Among 9 crystals that contain boron, which one has a formation energy of −2.638 eV/atom, within 0.040 eV/atom? We calculate the formation energy one candidate at a time with SCAN in VASP.

We already know the mean atomic mass of all the candidates:

```
candidate  structure  mean atomic mass (u)
ScBN2          P-4m2                  20.9
InBSbN           R3m                  65.3
B2SbAs         P-4m2                  54.6
HfB2          P6/mmm                  66.7
B2O3          Cmc2_1                  13.9
InBN2          P-4m2                  38.4
GaBN2            R3m                  27.1
B5Sb2P3          R3m                  39.0
VB2           P6/mmm                  24.2
```

Earlier results for crystals that contain boron show that a higher mean atomic mass mostly goes with a higher formation energy, and we use that to pick the next candidate.

Beginning with GaBN2, we get a formation energy of −0.589 eV/atom. We're above the target, so we pick B2O3, whose mean atomic mass of 13.9 u is lower. That gives −2.619 eV/atom. With that result, close to −2.638 eV/atom, this crystal is the one the search was looking for.